The question addressed here is which biaxial strain in the (0001) plane gives ScGa2InO6 (R3) a minimum direct gap of 3.17 eV, to within 0.02 eV. Runs are carried out with r2SCAN in VASP 6.6.1. The crystal structures were relaxed beforehand with PBE, a different method from the one used for the values here. Calculations can be run only at the following settings: 0, +0.8, +1.6 and +2.4 %.

Run one is made at +1.6 % and gives 3.09 eV.

That is too low, but which way to go is not yet known from one run. A trial at 0 % gives 3.24 eV.

A straight line through the last two runs reaches the target at about +0.75 %. The nearest available setting is +0.8 %, which gives 3.17 eV.

This is within tolerance of the target, so the search ends here.